For Cd2SeS (R-3m), the biaxial strain in the (0001) plane is sought at which the volume per atom equals 22.01 Å³ to within 0.04 Å³. The runs are done with PBE in VASP. Runs are available only at -1.6, -0.8, 0, +0.8 and +1.6 %.

The search starts at 0 %, which gives 22.22 Å³.
It is known that stretching a crystal usually gives it more volume. The value so far being too high, −1.6 % was chosen next and gave 21.82 Å³.
A linear estimate from the last two results puts the target near −0.84 %. The closest setting is −0.8 %, which gives 22.02 Å³.
This is within the tolerance. The search ends after three runs.